Using PBEsol in VASP 6.6.1, we look for the biaxial strain in the (001) plane at which the in-plane stress of Bi (Cmce) equals -0.645 GPa to within 0.100 GPa. Keep in mind that calculations are available only at -1.6, -0.8, +0.8 and +1.6 %, so the answer has to be one of these settings.

The first run, at +1.6 %, gives 1.322 GPa. So far the result is too high. Recall that more stretching needs more tensile stress. Following that, we try +0.8 % next and obtain 0.669 GPa.

The linear estimate through the last two runs is about -0.81 %. At -0.8 %, the nearest setting available, the result is -0.582 GPa. The target is met within the tolerance, and the search is complete.

The following table gathers every run from the steps above, in the order they were made.

| strain (%) | in-plane stress (GPa) |
|---|---|
| 1.6 | 1.322 |
| 0.8 | 0.669 |
| -0.8 | -0.582 |